## Looking through crystals that contain aluminium for the right formation energy

The question was which of 10 crystals that contain aluminium has a formation energy of -3.1555 eV/atom, within 0.1000 eV/atom. I calculated the formation energy one candidate at a time with PBEsol in SIESTA 5.4.2.

From calculations done before, the mean nearest-neighbour distance of each candidate is as follows:

```
candidate           structure  mean nearest-neighbour distance (Å)
YAlO3        cubic perovskite                               1.9959
Ti2AlW                 P4/mmm                               2.7212
Al3In3As2N4              P3m1                               2.1292
AlHgBiTe4                 I-4                               2.7339
Ti3Ta3Al2C4              P3m1                               2.2507
Ti3Al4                 I4/mmm                               2.7621
AlCuAg                   I4mm                               2.5953
Al4GaSb5                   Cm                               2.6738
Ca2TaAlO6              P4/mmm                               2.0387
Ti2AlAg                  P3m1                               2.7607
```

To choose, I relied on what earlier results show for crystals that contain aluminium: where the mean nearest-neighbour distance is larger, the formation energy is mostly higher too.

1. The first candidate was Ti2AlW, and its formation energy came out as -0.3028 eV/atom.
2. Too high, so I picked YAlO3, whose mean nearest-neighbour distance of 1.9959 Å is smaller. Its result was -3.3660 eV/atom.
3. Going by a straight line through the last two results, a mean nearest-neighbour distance of about 2.0457 Å should hit the target. That made Ca2TaAlO6, with 2.0387 Å, the next choice, and it gave -3.1783 eV/atom.

Since this is within the tolerance, this crystal is the answer, found after three runs.